### Finding the biaxial strain in the (110) plane that gives GeS2 (I-42d) a target mean nearest-neighbour distance

For GeS2 (I-42d), the biaxial strain in the (110) plane is varied until the mean nearest-neighbour distance reaches 2.2528 Å within 0.0004 Å. Each run is a MACE-MPA-0 calculation in MACE 0.3.16. At present, the runs are limited to -1.2, 0, +1.2 and +2.4 %.

At +2.4 %, the starting run gives 2.2580 Å.

It is known that stretching a crystal usually moves its atoms apart. With the current value too high, the next setting is 0 %, and it gives 2.2526 Å. That result is close enough to 2.2528 Å, and the search stops after two runs.